Search among 17 crystals that contain bromine for a volume per atom of 38.14 Å³, within 0.70 Å³. Each candidate is calculated separately with PBE, using VASP 6.6.1. The mean atomic mass is already known for each candidate and is listed below.

```
candidate     structure  mean atomic mass (u)
PbIBr            P4/nmm                138.00
K2SnBr6           Fm-3m                 75.15
Pd4As3PBr4           P1                 83.42
AgBr        zinc blende                 93.89
PrBrO            P4/nmm                 78.94
Cs3KBr4           Im-3m                 94.68
Cs2InAuBr6       I4/mmm                105.70
Al2PBr             R-3m                 41.21
Na2BrF             Pmmn                 36.22
CuAgBr2            P3m1                 82.81
Mg2PBr             P3m1                 39.87
NaLi3Br4          Pm-3m                 45.43
Hg4CBr4          I4/mmm                126.00
Pb2BrClF2          P4mm                 94.62
MnTl2CoBr6        P-3m1                100.21
AlAuAsBr            R3m                 94.69
K2PbPBr            Cmmm                 79.25
```

For crystals that contain bromine, earlier results indicate that the volume per atom is mostly larger where the mean atomic mass is higher. The choice of candidates follows this trend.

1. The search begins with Hg4CBr4, which gives 23.49 Å³.
2. Too low. Next is a crystal with a higher mean atomic mass, namely PbIBr (138.00 u), which gives 38.14 Å³.

The tolerance is met, and the search ends with this crystal.